Which of 12 crystals of space group C2 has a mean nearest-neighbour distance of 2.51 Å, within 0.03 Å? The mean nearest-neighbour distance is calculated with PET-OMat-S+D3(BJ) in UPET, one candidate at a time.

The mean atomic mass of each candidate is already known:

```
candidate,mean atomic mass (u)
In5CuTe8,118
Hg6TeS5,124
SeS5,40
In5AgTe8,122
LaLuTa2O8,67
Zn6TeS5,57
Zr3Si3N8,34
Cu4SiCS6,41
Mg3Zn2CdHg2Te8,109
Mg2Ge2SbAs3,68
Nb2BiSbCl16,54
ZnIn4CdSe8,91
```

For crystals of space group C2, earlier results link a higher mean atomic mass mostly to a larger mean nearest-neighbour distance. The search uses this to choose candidates. First candidate: Hg6TeS5, giving 2.58 Å. Since the value is too high, the search moves to a lower mean atomic mass: In5CuTe8 (118 u), giving 2.73 Å. In5CuTe8 moved the result away from the target, so the mean atomic mass is not the only factor. The search continues. To bring the value down, ZnIn4CdSe8 with a lower mean atomic mass (91 u) is calculated next: 2.57 Å. Too high. Next is Mg2Ge2SbAs3, whose mean atomic mass is lower at 68 u, giving 2.51 Å. This crystal meets the target 2.51 Å within the tolerance and ends the search after four runs.